## Finding a crystal of the desired Young's modulus among crystals that contain aluminium

In this section, 11 crystals that contain aluminium were searched for one with a Young's modulus of 224.3 GPa to within 7.0 GPa. The runs were made one after another with PET-OMAD-S in UPET. The table below lists the mean nearest-neighbour distance of the candidates, taken from earlier calculations.

| candidate | mean nearest-neighbour distance (Å) |
|---|---|
| Al2O3 (R-3c) | 1.8626 |
| Al2HgTe4 (P-42m) | 2.6723 |
| Al2CuAgS4 (I-42m) | 2.2997 |
| TiAl2 (Cmcm) | 2.7168 |
| Al4AsPN2 (P-42m) | 2.0745 |
| Al2Ru (Fddd) | 2.5650 |
| Al4GaIn2N7 (Imm2) | 1.9337 |
| ScAl2InN4 (P4mm) | 2.0129 |
| LuAl3 (Cu3Au type) | 2.9382 |
| ScAl2In3N6 (Cm) | 1.9853 |
| Al3PtRh2 (Cmmm) | 2.5917 |

For crystals that contain aluminium, earlier work had found that the Young's modulus tended to be lower when the mean nearest-neighbour distance was larger. This served as a guide in choosing candidates.

The search began with Al2CuAgS4, which gave 70.3 GPa. As the value was below the target, Al2O3 was calculated next, having a smaller mean nearest-neighbour distance, 1.8626 Å. It gave 377.1 GPa. By a linear estimate through the last two results, the target lay at a mean nearest-neighbour distance of about 2.0803 Å. Of those not yet calculated, Al4AsPN2, at 2.0745 Å, came closest. It gave 165.3 GPa. A straight line through the last two results put the target at a mean nearest-neighbour distance of about 2.0155 Å. Of the candidates left, ScAl2InN4 came nearest, at 2.0129 Å, and it gave 159.4 GPa. For ScAl2InN4, the value moved away from the target rather than toward it. This showed that the mean nearest-neighbour distance did not decide everything, and the search was continued. As the value was below the target, Al4GaIn2N7 was calculated next, having a smaller mean nearest-neighbour distance, 1.9337 Å. It gave 219.1 GPa. This result met the target of 224.3 GPa within the tolerance, so the crystal sought had been identified after five runs.